To find the pressure at which YScAl2O6 (P2_1/c) has a lattice parameter a of 5.136 Å, within 0.001 Å, a series of PET-OMAD-S+D3(BJ) calculations was run in UPET. Only the settings 0, 2.5, 5 and 7.5 GPa were available for the runs.

Starting from 0 GPa, the first result is 5.156 Å. At this point the result is too high. It is known that pressure usually shortens the lattice parameters. This points the search toward 5 GPa, where the value is 5.136 Å. This is within the tolerance of the target, so the search ends here.